Finding the biaxial strain in the (001) plane that gives MgH2 (Pbcn) a target effective electron mass

For MgH2 (Pbcn), I searched for the biaxial strain in the (001) plane that brings the effective electron mass to 0.395 mₑ ± 0.007 mₑ. All runs used vdW-DF-cx in SIESTA 5.4.2. Only the settings -2, -1, 0, +1 and +2 % are open to me for calculations.

At 0 %, the first result was 0.518 mₑ. The value is above the target. To find the direction, I tried +2 %, which gave 0.390 mₑ.

The result lies within the tolerance of the target, so no further runs are needed. By interpolation between the runs, the value would equal 0.395 mₑ at about +1.92 %.